Biaxial strain in the (111) plane as a control parameter for the band gap of C (diamond)

The band gap of C (diamond) was calculated with CP2K at the PBE+D4 level for several values of the biaxial strain in the (111) plane, until a value of 4.44 eV was reached within 0.01 eV. The search is limited to the values -1.5, -0.75, 0, +0.75 and +1.5 %, at which calculations can be performed.

The search was started at 0 %, where 4.53 eV was found. The value was too high. To establish the direction of the change, a further run was carried out at −0.75 %, which gave 4.55 eV.

A step in the opposite direction, to +1.5 %, was taken because the previous one had increased the deviation. This gave 4.44 eV. Agreement within the tolerance was thereby reached after three runs, and the search was ended.